Among 10 crystals that contain copper, one with an elastic constant C11 of 119 GPa is sought. The tolerance is 5 GPa. Calculations run one by one with VASP and AM05. Each candidate has a volume per atom from earlier calculations. These values are collected in the table.

| candidate | structure | volume per atom (Å³) |
|---|---|---|
| ScGaCu2O4 | P-3m1 | 11.833 |
| CdCu | CsCl type | 15.455 |
| LiCu | CsCl type | 12.383 |
| Mg2AlCuSe4 | I-42m | 23.841 |
| CuPd | CsCl type | 12.966 |
| ZnCu | CsCl type | 12.361 |
| NaCu2 | cubic Laves | 15.178 |
| GaInCu2O4 | P-3m1 | 12.344 |
| CuSe | zinc blende | 19.846 |
| CuAg | CsCl type | 14.029 |

The choice of candidate follows a rule for crystals that contain copper. In earlier results, a larger volume per atom mostly came with a lower elastic constant C11.

Candidate one is ScGaCu2O4. The calculated value is 211 GPa. This is above the target. The next candidate should have a larger volume per atom. The choice is CuSe (19.846 Å³), which gives 85 GPa. The target is higher. Hence CdCu is tried, whose volume per atom is smaller at 15.455 Å³. Its value is 119 GPa. The crystal matches the target within the tolerance. No further candidates are needed.